Using CP2K with PBE+D3(BJ), I went through 15 crystals that contain magnesium one at a time to find one with a band gap of 3.18 eV, within 0.20 eV.

We already have the mean nearest-neighbour distance for all candidates from earlier calculations:

```
candidate	mean nearest-neighbour distance (Å)
MgSiAsP (R3m)	2.353
SrMgF4 (P4/mmm)	2.306
MgPb5Te3Se3 (P3m1)	2.912
Mg2SnS3 (Immm)	2.621
MgSiN2 (R-3m)	1.984
Mg3SeS2 (I-4m2)	2.483
MgAg2GeS4 (I-4)	2.343
MgAlInO4 (R3m)	1.948
CaMg2Bi2 (P-3m1)	3.000
MgInS2I (P2/m)	2.585
CaMg (R-3m)	3.478
Mg3ZnO4 (Pm-3m)	2.129
Mg4GeBr4 (P-43m)	2.733
MgZn3Cd3Se7 (R3m)	2.512
LiMg (CsCl type)	2.919
```

Past results on crystals that contain magnesium point one way. A larger mean nearest-neighbour distance usually comes with a smaller band gap, and that helps decide what to try. Starting with Mg4GeBr4, the calculated band gap is 0.72 eV. Too low. Going to a smaller mean nearest-neighbour distance, I picked MgSiN2 (1.984 Å), which gives 4.27 eV. The last two results, joined by a straight line, point to a mean nearest-neighbour distance of about 2.214 Å. Among the candidates left, Mg3ZnO4 is nearest, with 2.129 Å, and gives 2.15 eV. Nothing found after three runs. The goal was 3.18 eV, and the results point to a mean nearest-neighbour distance somewhere between 1.984 Å and 2.129 Å. No candidate left to try sits in that range. The nearest value came from Mg3ZnO4, with 2.15 eV.